We want to find the share of Ge replaced by Si at which GeSnO4 (Cmmm) has a lattice parameter c of 3.0791 Å, allowing 0.0060 Å either way. Each run is a calculation with MACE-MPA-0 in MACE. Runs are available at 0, 25, 50, 75 and 100 % and at no other settings.

A first calculation at 50 % yields 3.0179 Å. Since the value is too low and one run gives no direction, we probe at 100 %. This gives 2.9550 Å. The straight line through our last two points crosses the target near 1 %. Running at 0 %, the closest setting, gives 3.0779 Å. We are now close enough to the target of 3.0791 Å, and the search is complete after three runs.